Screening crystals that contain bismuth for a given maximum zone-centre phonon frequency without LO shift

This search runs through 11 crystals that contain bismuth one at a time, calculating the maximum zone-centre phonon frequency without LO shift with PBEsol in the unnamed code, until one gives 630.9 cm⁻¹ within 20.0 cm⁻¹. From earlier calculations, the bulk modulus is known for each candidate. The values are:

| candidate | bulk modulus (GPa) |
|---|---|
| NbBiO4 (P2/c) | 135.93 |
| NaZr2BiO6 (R3) | 114.89 |
| CaCuBi (half-Heusler) | 54.80 |
| AgSnBi (R-3m) | 43.83 |
| Ca6BiSbN2 (Fm-3m) | 60.64 |
| TaNbBi2 (Imm2) | 124.60 |
| Al2In2BiAs3 (Pm) | 55.11 |
| CsRbBi2F8 (P2/m) | 47.54 |
| GaIn3BiAs3 (Amm2) | 49.26 |
| BaBi (P-6m2) | 28.27 |
| Th2BiIO2 (P4mm) | 69.24 |

Among crystals that contain bismuth, a higher bulk modulus has mostly gone with a higher maximum zone-centre phonon frequency without LO shift in earlier results. The search uses this as a guide. The calculation for CaCuBi comes first and yields 193.2 cm⁻¹. Too low. A crystal with a higher bulk modulus is chosen, NbBiO4 (135.93 GPa), and gives 729.9 cm⁻¹. By a linear estimate, the target corresponds to a bulk modulus of about 120.96 GPa. Among the remaining crystals, TaNbBi2 at 124.60 GPa is closest. It gives 214.1 cm⁻¹. The search ended without a match. From the results so far and the search rule, the wanted crystal should have a bulk modulus between 124.60 GPa and 135.93 GPa. No untried candidate lies in that range. Closest result: NbBiO4, with 729.9 cm⁻¹.